Screening of crystals of four elements for a target formation energy

Among 12 crystals of four elements, we seek a crystal whose formation energy equals −0.64 eV/atom to within 0.09 eV/atom. Candidates are calculated one after the other with PBE, using VASP.

The following table lists the candidates together with their mean nearest-neighbour distance, taken from earlier calculations.

| candidate | structure | mean nearest-neighbour distance (Å) |
|---|---|---|
| Al6GaBP8 | P-42m | 2.2688 |
| TaNb4C3N2 | Amm2 | 2.2444 |
| LuScB2O6 | R-3 | 1.5514 |
| Al2GaInN4 | P1 | 1.9494 |
| Ta2V2CN3 | Fmm2 | 2.1401 |
| BaHfSiCl | R3m | 2.8474 |
| In2B2AsP3 | Fmm2 | 2.1972 |
| ZnPb4Te3S2 | Cm | 2.8643 |
| Ga3InAsP3 | P3m1 | 2.4262 |
| Ba2VMoO6 | P4/mmm | 2.1722 |
| YScAl2N4 | R-3m | 2.1724 |
| TiAl2PbO6 | Imm2 | 1.9392 |

Within crystals of four elements, those with a larger mean nearest-neighbour distance have in earlier results mostly shown a higher formation energy. The next candidate is chosen with this in mind.

Ta2V2CN3 is calculated first and gives −0.88 eV/atom. The value lies below the target. Choosing a larger mean nearest-neighbour distance, the next candidate is TaNb4C3N2 at 2.2444 Å, giving −0.62 eV/atom. This crystal is therefore the one sought, and the search ends.